# Looking for the right density among crystals of four elements

Which of these 13 crystals of four elements has a density of 11.04 g/cm³, within 0.30 g/cm³? We find out by calculating density for one candidate after another with MACE-MPA-0 in MACE. We already have the mean atomic mass for every candidate, listed below.

```json
[
  {"candidate": "Li2TiWO6 (P4/m)", "mean atomic mass (u)": 34.16},
  {"candidate": "PbSb2As2O9 (I4/mmm)", "mean atomic mass (u)": 53.18},
  {"candidate": "CdCu2SnS4 (I-42m)", "mean atomic mass (u)": 60.81},
  {"candidate": "TiAlBi2O6 (I4/m)", "mean atomic mass (u)": 58.88},
  {"candidate": "K2ZrB2O6 (R-3m)", "mean atomic mass (u)": 26.09},
  {"candidate": "LaY2Al3O9 (Cm)", "mean atomic mass (u)": 36.11},
  {"candidate": "Ti2NbW3N6 (P3m1)", "mean atomic mass (u)": 68.68},
  {"candidate": "AlWMoC (P3m1)", "mean atomic mass (u)": 79.70},
  {"candidate": "K3TaNb2O9 (P4mm)", "mean atomic mass (u)": 41.87},
  {"candidate": "Li4MgRh2Pb (R3m)", "mean atomic mass (u)": 58.14},
  {"candidate": "Au2HgSnSe4 (I-42m)", "mean atomic mass (u)": 128.64},
  {"candidate": "TaW2MoP4 (P-6m2)", "mean atomic mass (u)": 96.06},
  {"candidate": "HfRuPb2O6 (P4mm)", "mean atomic mass (u)": 79.00}
]
```

Looking at earlier results for crystals of four elements, we see that a higher mean atomic mass usually comes with a higher density. That tells us where to look.

The first candidate is PbSb2As2O9, which gives 5.85 g/cm³. Too low. Next is TaW2MoP4, whose mean atomic mass is higher at 96.06 u, and it gives 11.01 g/cm³. This crystal fits, and the search ends after two runs.